## Al2GaIn2P5 (Cm): the biaxial strain in the (010) plane that gives the wanted density

At which biaxial strain in the (010) plane does the density of Al2GaIn2P5 (Cm) come to 3.779 g/cm³, within 0.008 g/cm³? This is determined with PBE in VASP 6.6.1. No settings other than -3, -2, -1 and 0 % were considered in the runs.

The search is started at -3 %, which gives 3.835 g/cm³. It is known that stretching a crystal usually lowers its density. As the current value is too high, -1 % is run next and gives 3.734 g/cm³.

From the last two runs, a straight line suggests about -1.9 %. The closest setting available is -2 %, which yields 3.785 g/cm³. This is within the tolerance, and the search is ended.

For reference, the runs are collected below in chronological order.

```
strain (%)  density (g/cm³)
-3                    3.835
-1                    3.734
-2                    3.785
```